**Finding the pressure at which ZnHgS2 (P3m1) reaches a target change in volume per atom**

In this protocol the pressure is varied until the change in volume per atom of ZnHgS2 (P3m1), calculated with LDA in VASP, matches -8.551 % within 0.300 %. The setup permits computations at 2, 4, 6 and 8 GPa, and no further settings are included in the series.

We begin at 2 GPa, where the calculation yields -2.579 %. The extreme setting used in the first run produced a value that was too high, which leaves only one side of the range open. The run with 6 GPa follows and gives -6.898 %. Fitting a straight line to the last two results suggests a setting of about 7.5 GPa. The run at 8 GPa, which is closest to this estimate, gives -8.724 %. The result therefore agrees with the target of -8.551 % within the tolerance, and no further runs are needed.